This section identifies which of 12 films that contain tellurium has an electron affinity of 3.494 eV, within 0.030 eV. The electron affinity is calculated for one candidate at a time with HSE06@PBE in GPAW. The calculations start from structures that had already been relaxed with r2SCAN.

Earlier calculations give the band gap of each candidate, as listed in the following table.

```
candidate        crystal structure                     film  band gap (eV)
MgCdTe2(11-20)                 R3m                   11.4 Å            2.5
NaLaTe2(10-10)                R-3m                    4.0 Å            1.7
Zn3Te2Se(11-20)               P3m1                    6.4 Å            2.5
MgHg2Te3(100)                I-4m2                    4.6 Å            2.2
MgHgTe2(11-20)                 R3m                    6.9 Å            2.0
ZnCdTeSe(11-20)                R3m                    6.5 Å            2.3
ZnCd2Te3(100)                 Imm2                    8.9 Å            2.2
MgPb2Te2Se(110)               I4mm                   12.6 Å            1.0
GeTe(11-20)                    R3m                    4.2 Å            1.0
Rb2TeCl6(111)                Fm-3m                   18.3 Å            3.4
Pb6Te5Se(10-10)              P-3m1                    7.8 Å            1.1
SrSnTe2(001)                     –  13 Å, Sn at the surface            1.1
```

Earlier calculations on films that contain tellurium indicate that band gap and electron affinity mostly move in opposite directions: a larger band gap usually accompanies a smaller electron affinity. The candidates are chosen accordingly.

The search begins with Pb6Te5Se(10-10), whose electron affinity comes out as 4.000 eV.

Since the result is too high, MgCdTe2(11-20) is chosen next for its larger band gap (2.5 eV). Its calculation yields 3.475 eV.

This crystal is therefore the one sought, and the search ends.